Among 10 crystals with the half-Heusler structure, the one with a Debye temperature of 245.2 K, within 6.0 K, is sought. The Debye temperature is calculated with PET-OMAD-S in UPET 0.3.1 for one candidate at a time. Values of mean nearest-neighbour distance from earlier calculations are given for each candidate in the following table.

| candidate | mean nearest-neighbour distance (Å) |
|---|---|
| MgZnSn | 2.746 |
| AlCuRu | 2.427 |
| LiInSi | 2.687 |
| ScNiSb | 2.614 |
| TiAlAu | 2.618 |
| TaRuSb | 2.652 |
| NaSrSb | 3.273 |
| HfAlAu | 2.694 |
| LiMgSn | 2.755 |
| ZrAlAu | 2.708 |

Candidates are selected using a trend found in earlier results for crystals with the half-Heusler structure: those with a larger mean nearest-neighbour distance mostly have a lower Debye temperature.

As the first candidate, LiMgSn is calculated, and its Debye temperature comes out as 212.0 K. This result is below the target, so a crystal with a smaller mean nearest-neighbour distance is taken next: TaRuSb, whose mean nearest-neighbour distance is 2.652 Å. It gives 279.1 K. Drawing a straight line through the last two points, the target should sit near a mean nearest-neighbour distance of 2.704 Å. ZrAlAu is nearest among those left, with 2.708 Å, and comes out at 318.6 K. The calculation of ZrAlAu does not follow the rule of thumb, as the result moved away from the target. Other factors besides the mean nearest-neighbour distance are thus involved, and the search continues. A larger mean nearest-neighbour distance is sought in the next candidate because the last result lies above the target. This leads to MgZnSn, with 2.746 Å, which gives 241.2 K. This is within the tolerance around the target of 245.2 K, so this crystal is the one sought. The search is ended after four runs.